Searching crystals that contain arsenic for a chosen minimum direct gap

Among 14 crystals that contain arsenic, we look for a minimum direct gap of 1.7 eV with a tolerance of 0.1 eV. The minimum direct gap of each candidate is calculated with LDA in CP2K, one at a time. The following table gives the volume per atom of the candidates, taken from earlier calculations.

| candidate | volume per atom (Å³) |
|---|---|
| Al2GaAs2P (Imm2) | 21.45 |
| Ca4As2O (I4/mmm) | 21.55 |
| Al2In2AsP3 (P3m1) | 22.98 |
| CaGaAsO (P6_3mc) | 18.15 |
| Na3AsS4 (I-43m) | 20.26 |
| CdSiAs2 (I-42d) | 23.22 |
| AlGa2SbAs2 (Cm) | 24.05 |
| Al2SbAs (Pmn2_1) | 25.20 |
| Al3GaAs3P (R3m) | 21.70 |
| Al4AsP3 (R3m) | 20.56 |
| AlGa2SbAs2 (Imm2) | 24.12 |
| Ga4SbAsP2 (Cm) | 22.17 |
| Al3BiAsP (Imm2) | 23.99 |
| ScAsO4 (I4_1/amd) | 11.17 |

Earlier results for crystals that contain arsenic show that those with a larger volume per atom mostly have a smaller minimum direct gap. This rule guides the choice of the next candidate.

The first calculation is for Ca4As2O and gives 1.3 eV. Too low. Following the rule of thumb, we pick Na3AsS4, with a smaller volume per atom of 20.26 Å³. The result is 1.1 eV. For Na3AsS4, the value went the wrong way, contrary to the rule of thumb. This shows that the volume per atom is not the only factor. We continue. To raise the result, we choose a smaller volume per atom. The candidate CaGaAsO (18.15 Å³) gives 1.7 eV. The value is within the tolerance. This crystal is therefore the one sought, and the search ends after three runs.